Below, the biaxial strain in the (010) plane is varied for Li2Pd7Pt7 (Cm) until its volume per atom lies within 0.1 Å³ of 14.7 Å³. The calculations were done in VASP with PBE. Calculations are available only at the following settings: -1.6, -0.8, 0, +0.8 and +1.6 %.

We start at -0.8 %, which gives 14.9 Å³.

Given that the value is too high and that stretching a crystal usually gives it more volume, the appropriate next setting is -1.6 %. It yields 14.7 Å³. With this result the target of 14.7 Å³ is met, and the search ends.